# Finding among crystals of space group Pm-3m a crystal with a given bulk modulus

The aim is to find, among 14 crystals of space group Pm-3m, a crystal with a bulk modulus of 117 GPa, accepted within 9 GPa. Each candidate is calculated separately with PBEsol, using the unnamed plane-wave code. For each candidate, the volume per atom is already known from previous calculations and is listed below.

| candidate | volume per atom (Å³) |
|---|---|
| La3AlN | 25.4 |
| CoRu3Si8 | 14.2 |
| Ca3GeN | 21.5 |
| Sr3MgO | 28.7 |
| Al8Co3Ni | 14.7 |
| HfTi3CN3 | 10.0 |
| Ca3MgO | 23.8 |
| Ba3MgO | 33.2 |
| Cd4SO3 | 14.6 |
| MgHf3N4 | 11.1 |
| Ga3AlAs4 | 18.5 |
| ZrIn3N4 | 12.7 |
| Co4N | 9.9 |
| HfIn3N4 | 12.7 |

Among crystals of space group Pm-3m, a larger volume per atom has mostly gone with a lower bulk modulus in earlier results. This trend guides the choice of candidates.

The first candidate is Co4N, with a calculated bulk modulus of 254 GPa. Since the value is too high, a candidate with a larger volume per atom is chosen next. This is Ca3GeN, whose volume per atom is 21.5 Å³, and its result is 60 GPa. The last two results, joined by a straight line, meet the target at a volume per atom of about 18.1 Å³. Of the remaining crystals, Ga3AlAs4 (18.5 Å³) is closest. It gives 85 GPa. From the last two points, a straight line predicts a volume per atom of roughly 14.7 Å³. The nearest remaining crystal is Al8Co3Ni, with 14.7 Å³. It yields 124 GPa. That meets the target of 117 GPa within the tolerance, and the search stops after four runs.